Solution: tuning the Drude plasma energy of CaSi2 (R-3m) through the pressure

The task is to find the pressure that brings the Drude plasma energy of CaSi2 (R-3m) to 2.452 eV within 0.004 eV. I use PBEsol in the unnamed plane-wave code for each run. Runs are only possible at 0, 1, 2 and 4 GPa.

I start at 0 GPa, which gives 2.430 eV. I began with the setting at the end of the range. The value there is too low, so the remaining candidates all lie on one side, and I continue with 1 GPa, which gives 2.453 eV. The result lies within the tolerance, and I end the search. Interpolating between the runs, I would expect exactly 2.452 eV at about 0.96 GPa.